The question is at which pressure the lattice parameter a of YScAl2O6 (P-3m1) reaches 3.3473 Å, within 0.0030 Å. Calculations with MACE-MPA-0 in MACE 0.3.16 answer it. Calculations can be performed at 0, 2.5, 5 and 10 GPa and at no other setting.

Run 1: 0 GPa. Result: 3.3633 Å.

The current value is too high. It is known that pressure usually shortens the lattice parameters. The next setting is chosen on that basis. The run uses 2.5 GPa. It gives 3.3465 Å. The target of 3.3473 Å is met within the tolerance. The search stops here.